### Finding the biaxial strain in the (010) plane at which Zn3PbTe2Se2 (Cm) reaches a target in-plane stress

Using SIESTA with PBE+D3, we search for the biaxial strain in the (010) plane that gives Zn3PbTe2Se2 (Cm) an in-plane stress of -0.6 GPa, accepting any result within 0.1 GPa of this value. Runs are available at -2.4, -1.2, +1.2 and +2.4 % and at no other setting.

A first calculation at +1.2 % gives a value of 0.7 GPa.

As the current result is too high and more stretching needs more tensile stress, the search continues on the side this indicates, with -1.2 %. That run gives -0.6 GPa.

That is close enough to the target, so the search stops at this point, having taken two runs.